Using VASP 6.6.1 with PBE+D3(BJ), we change the biaxial strain in the (0001) plane for ZnSiPbS4 (R3m) until its mean nearest-neighbour distance lies within 0.0006 Å of 2.4144 Å. You can run the calculation at -1.5, -1, -0.5 and 0 %, but at no other setting.

We start at -1 % and obtain 2.4067 Å. The current result is too low. Because stretching a crystal usually moves its atoms apart, the step goes to 0 %. It gives 2.4143 Å. The result is close enough to 2.4144 Å, and the search ends here.